Finding a wanted density among crystals that contain strontium

The question is which of 10 crystals that contain strontium has a density of 5.614 g/cm³, within 0.040 g/cm³. I calculated the density for one candidate at a time, with rigid-ion Morse in LAMMPS 22 Jul 2025.

Below is the mean atomic mass of each candidate, known before the search.

```
candidate            mean atomic mass (u)
BaSrTi2O6 (Pmma)                     41.7
Sr7CaSn8O24 (Pm-3m)                  49.7
BaSrO2 (P-3m1)                       64.2
Sr2ZrTiO6 (P4/m)                     41.0
Sr3ZrSn2O9 (P4/mmm)                  49.0
SrCaZr2O6 (Imm2)                     40.6
Sr3Sn2O7 (Cmcm)                      51.0
SrCaZrSnO6 (P4mm)                    43.4
SrCa3O4 (Pm-3m)                      34.0
BaSrO2 (P-6m2)                       64.2
```

Among crystals that contain strontium, a higher mean atomic mass mostly goes with a higher density. That is what earlier results show. It guided my choice here.

I started with SrCa3O4, which gives 3.899 g/cm³. The value is too low. Next came BaSrO2 (P-6m2), with a higher mean atomic mass of 64.2 u. That gives 5.636 g/cm³. This is the one. The search among the crystals stops here.